Which biaxial strain in the (111) plane brings the strain normal to the plane of Na3SbO4 (P-43n) to its target value

The question for this part of the work was at what biaxial strain in the (111) plane the strain normal to the plane of Na3SbO4 (P-43n) comes to -2.9 %, within 0.3 %. We answered it with PET-OMat-S calculations in UPET 0.3.1. The set of settings we were able to run comprises -2, -1, +1 and +2 % and nothing else.

The first run, at +1 %, gave -1.6 %.

The value obtained so far was too high, and since a crystal that is stretched in a plane usually gets thinner across it, the search moved to +2 %, which gave -2.8 %. Since this is within the tolerance, the search was complete.